# Looking for the right mean nearest-neighbour distance among crystals that contain thallium

The search here runs through 12 crystals that contain thallium, looking for a mean nearest-neighbour distance of 2.932 Å within 0.050 Å. Each candidate is calculated in turn with PBEsol, using VASP.

The mean atomic mass of every candidate is already known and is listed below.

```
candidate    structure  mean atomic mass (u)
TlAgSe            Pnma                 130.4
Y3Mg2Tl          P-3m1                  86.6
EuTl2         P6_3/mmc                 186.9
Hf4TlSn2          Cmmm                 165.1
TlSbF8            Amm2                  47.8
MnTlCuN2         P-4m2                  70.2
In3TlAs4          P3m1                 106.1
Ca3Tl2Cd         P-3m1                 106.9
ZnGaTlO4           R3m                  57.6
CaAlTlN2            Cm                  59.9
Li2TlCd          F-43m                  82.7
Ga2Tl2Bi3Sb         Pm                 162.1
```

Among crystals that contain thallium, a higher mean atomic mass has mostly gone together with a larger mean nearest-neighbour distance in earlier results, and that pattern guides the search.

The first candidate is Y3Mg2Tl, and its mean nearest-neighbour distance comes out as 3.172 Å. Above the target, then. Next in line is CaAlTlN2, chosen for its lower mean atomic mass of 59.9 u, and it gives 2.178 Å. Joining the last two results with a straight line points to a mean atomic mass of roughly 80.2 u. That makes Li2TlCd, with 82.7 u, the next choice. It returns 2.919 Å. This is the crystal the search was looking for, found after three runs.